**Search over biaxial strain in the (001) plane for a target density in PbS (rock salt)**

The aim is to find the biaxial strain in the (001) plane that brings the density of PbS (rock salt) to 7.020 g/cm³, within 0.010 g/cm³. We answer this with MACE-MPA-0 in MACE 0.3.16. The available settings are limited to 0, +0.75, +1.5 and +2.25 %.

The search begins at +1.5 %, which gives 7.109 g/cm³. The current value is too high. Since stretching a crystal usually lowers its density, the next run uses +2.25 % and gives 7.022 g/cm³. This satisfies the tolerance, and the search concludes.